This section follows a search for the pressure that brings the volume per atom of MgIrP2 (R3m) to 20.766 Å³, with a tolerance of 0.030 Å³, based on PBE runs in VASP. Runs are available at 0, 1, 2 and 3 GPa and at no other settings, which means the setting in question can only be one of these.

The search begins at 2 GPa, where the result is 20.538 Å³. It is known that pressure lowers the volume per atom. With the current value too low, this pointed the search toward 0 GPa, and the run there gave 20.997 Å³. From a straight line through the last two runs, the target should be reached at about 1.0 GPa. The next run is therefore made at 1 GPa, the nearest setting available, and gives 20.759 Å³. The run at 1 GPa, with 20.759 Å³, meets the target of 20.766 Å³, and the search ends after three runs.